This search looks for the biaxial strain in the (0001) plane at which the band gap of Al2SbAs (P3m1) comes to 0.47 eV, within 0.01 eV. Each run uses PW91 in PySCF. The crystal structures were relaxed beforehand with another method, PBEsol. Only the values -3, -2, -1 and 0 % can be sampled in the calculations.

A first run at −1 % yields 0.40 eV. The value is too low. A second run, at −2 %, is needed to see which way to go. It gives 0.45 eV. The step went the right way. Going further, to −3 %, gives 0.48 eV. This is within the tolerance of the target. The search ends here. Interpolation between the runs gives about −2.67 % for a value of exactly 0.47 eV.

All runs described above are listed below in the order they were made.

| strain (%) | band gap (eV) |
|---|---|
| −1 | 0.40 |
| −2 | 0.45 |
| −3 | 0.48 |